## Which biaxial strain in the (0001) plane brings the in-plane stress of LiNiO2 (R-3m) to a set value

We look for the biaxial strain in the (0001) plane that brings the in-plane stress of LiNiO2 (R-3m) to 2.41 GPa, allowing a deviation of 0.50 GPa. The runs are PBEsol calculations carried out in VASP. Calculations are available only at -1.6, -0.8, +0.8 and +1.6 %, so the answer has to be chosen from among these settings.

The search opens with a run at −0.8 %, which gives −2.79 GPa. We know that more stretching needs more tensile stress. With the value so far too low, this tells us to continue with +0.8 %, and that run yields 2.67 GPa. With this result inside the tolerance, the search is finished.